Search over share of Cs replaced by Rb for a given volume per atom of Cs4Au7Sn2 (R-3m)

This part of the data set records a search for the share of Cs replaced by Rb that brings the volume per atom of Cs4Au7Sn2 (R-3m) to 31.182 Å³, to within 0.050 Å³, using calculations with PBEsol in CP2K. Calculations in this data set can be run only at 0, 25, 50, 75 and 100 %, and no intermediate settings are available.

Starting at 50 %, the value obtained is 30.951 Å³. This is too low, and a single run does not show which way to move, so a second run is made at 0 %, which gives 31.416 Å³.

Drawing a straight line through the two most recent results puts the target at about 25 %. The closest setting that can be used is 25 %, which gives 31.194 Å³. The run at 25 % gives 31.194 Å³, which meets the target of 31.182 Å³. In all, three runs were needed.